**Setting the work function of Co (hcp) by thickness of a film with (0001) faces**

Which thickness of a film with (0001) faces gives Co (hcp) a work function of 5.081 eV? A deviation of up to 0.004 eV is accepted. The work function is calculated with r2SCAN in the unnamed code. Calculations can be done for 6, 10.1, 14.1 and 18.1 Å and for no other setting.

A first calculation at 18.1 Å gives 4.991 eV. The result is too low, and the first run sat at the edge of the range. So only one direction is left. Running 10.1 Å gives 4.998 eV. The last step went the right way, but not far enough. We go further, to 6 Å, and get 5.079 eV. That is within the tolerance, so no further run is needed. Total: three runs.

Below is every run so far, listed in order of execution.

| thickness (Å) | work function (eV) |
|---|---|
| 18.1 | 4.991 |
| 10.1 | 4.998 |
| 6 | 5.079 |